**Tuning the volume per atom of B2SbN (P3m1) by means of the biaxial strain in the (0001) plane**

For B2SbN (P3m1), we look for the biaxial strain in the (0001) plane giving a volume per atom of 12.414 Å³, accepting results within 0.030 Å³. The calculations use PBE in Quantum ESPRESSO. Calculations can be carried out only at -1, 0, +1 and +2 %, so any answer is restricted to these settings.

The first run, at −1 %, gives 11.995 Å³. Because stretching a crystal usually gives it more volume and the current value is too low, the workflow selects 0 % as the next setting. It returns 12.186 Å³. Drawing a straight line through the two most recent points suggests about +1.2 %. The closest setting that can be used is +1 %, yielding 12.395 Å³. That is within the tolerance of the target value, and no further runs are needed.